For SrClF (P4/nmm), we search for the share of Sr replaced by Ba that gives a mean nearest-neighbour distance of 2.764 Å, within 0.008 Å. Each run uses SevenNet-l3i5 in SevenNet. We can run the calculations only at 0, 25, 50, 75 and 100 %.

We start at 0 % and get 2.723 Å. We begin at the edge of the range and get a value that is too low. This leaves one direction open, so we continue with 50 % and obtain 2.767 Å. This lies within the tolerance, so the search stops here after two runs.